For 10 crystals that contain indium, the question is which one has a minimum direct gap of 0.63 eV within 0.01 eV. Runs use PBEsol+D3(BJ) with SIESTA, one crystal at a time. The geometries were relaxed with PBE+D3(BJ) prior to these calculations.

The candidates and their mean atomic masses, known in advance:

```
candidate      structure  mean atomic mass (u)
In8Te2Se3S3           Pm                  94.2
InSe                 R3m                  96.9
In2B4P3N3           Amm2                  34.0
InTe                 R3m                 121.2
In6TeSe4S             Cm                  97.0
In8TeSe6S            R3m                  97.0
Ga3In3TeSe5           Cm                  89.7
Ga3InTeSe3          P3m1                  86.1
Ga3In3Se4S2           Cm                  77.8
Ga3In9TeSe6S5       P31m                  83.5
```

Within crystals that contain indium, earlier data link a higher mean atomic mass with a smaller minimum direct gap in most cases. This guides the choice, and the rule is not applied beyond crystals that contain indium. A first calculation for Ga3In3TeSe5 yields 0.40 eV. The next candidate, Ga3In3Se4S2, has a lower mean atomic mass of 77.8 u and gives 0.51 eV. Below target, so a lower mean atomic mass is needed. In2B4P3N3, at 34.0 u, gives 0.63 eV. The search stops here, since this crystal meets the target. Total: three runs.